Finding the right biaxial strain in the (001) plane for the volume per atom of La2Al2GaAs (Imm2)

Our aim was to tune the biaxial strain in the (001) plane until the volume per atom of La2Al2GaAs (Imm2) came within 0.040 Å³ of 24.167 Å³. All runs were done in UPET with PET-OMat-S. The calculations could be done at 0, +0.8, +1.6 and +2.4 % only.

The run at 0 % comes out at 23.934 Å³.

So far the value is too low. We know that stretching a crystal usually gives it more volume, so the next step was +1.6 %, which gave 24.425 Å³.

From a straight line through the last two runs we expect the target at about +0.76 %. The nearest setting is +0.8 %, giving 24.189 Å³.

We stopped here, since this result is within the tolerance. In total the search took three runs.